## The minimum direct gap of Sn2TeS (single layer) as a function of biaxial strain in its plane: search for the target value

For Sn2TeS (single layer), the biaxial strain in its plane giving a minimum direct gap of 0.783 eV within 0.010 eV is located with PBE+SOC calculations in FLEUR. The crystal structures were relaxed with PBE before these calculations. Calculations can be carried out only at 0, +1, +2 and +4 %.

A first run is made at 0 %, giving 0.583 eV.

A result below the target was obtained at the very first setting, which lay at one end of the range. Only one direction was therefore left open, and +2 % was run next, giving 0.692 eV.

From a straight line through the last two results, the target is expected at about +3.7 %. The run at +4 %, the nearest possible, gives 0.781 eV.

This result lies within the tolerance of the target value, so no further runs were made.